We determine the strain along [001] under uniaxial stress at which SiGeSn2O8 (Cmm2) has a minimum direct gap of 1.68 eV. The tolerance is 0.02 eV. Calculations use PBEsol as implemented in VASP. Calculations are available only at -4.5, -3, -1.5 and 0 %.

Our first run uses 0 % and returns 1.43 eV.

The opening run, at an extreme setting, returns too low a value. This leaves settings on one side only. With −3 %, the result is 1.69 eV. It matches 1.68 eV within the tolerance. The search ends after two runs.